Which of these 13 crystals that contain silicon has a density of 3.992 g/cm³, to within 0.200 g/cm³? We find out by calculating candidates one after another with r2SCAN in the unnamed plane-wave code.

Here is the known mean atomic mass for every candidate.

| candidate | mean atomic mass (u) |
|---|---|
| TiMoSi4 (C2/m) | 42.7 |
| SiC4 (R-3m) | 15.2 |
| HfSi2GeO8 (I-4m2) | 36.3 |
| HfTi2VSi4 (Pmmm) | 54.7 |
| Si3Sn (C2) | 50.7 |
| PdSi (Pnma) | 67.3 |
| NbSi4C5 (I-4m2) | 26.5 |
| ZrRuSi (P2_1/m) | 73.5 |
| ZnAg2SiSe2S2 (C2) | 66.4 |
| HfVSi2 (Pmmm) | 71.4 |
| SnGeSiC (Imm2) | 57.9 |
| CdSiN2 (P-6m2) | 42.1 |
| Ti2PtSi2 (P4/mbm) | 69.4 |

The choice is guided by earlier results for crystals that contain silicon, where a higher mean atomic mass usually came with a higher density.

1. First up is HfTi2VSi4, with a density of 6.149 g/cm³.
2. The result is above target, so a lower mean atomic mass is called for. NbSi4C5 has 26.5 u and comes out at 3.959 g/cm³.

This is the crystal we were looking for, so the search stops after two runs.